**Setting the thickness of a film with (10-10) faces to get the target net spin moment per atom for TiCoGe (P-62m)**

I wanted to find the thickness of a film with (10-10) faces at which TiCoGe (P-62m) has a net spin moment per atom of 0.051 μB (tolerance 0.004 μB), so I ran the unnamed code with PBEsol at several settings. I can't choose the setting freely. The runs can be done at 5.3, 10.5, 15.8 and 21.1 Å and at no other values.

At 10.5 Å, the first result was 0.122 μB. That is too high, and from one run I couldn't tell which way to go, so I tried 15.8 Å next. It gave 0.059 μB. That moved toward the target, though not enough. I continued to 21.1 Å and got 0.048 μB. That falls within the tolerance, so I did not need further runs. It took three runs in all.

Below are all the runs I just described, in the order I made them.

```
thickness (Å)	net moment per atom (μB)
10.5	0.122
15.8	0.059
21.1	0.048
```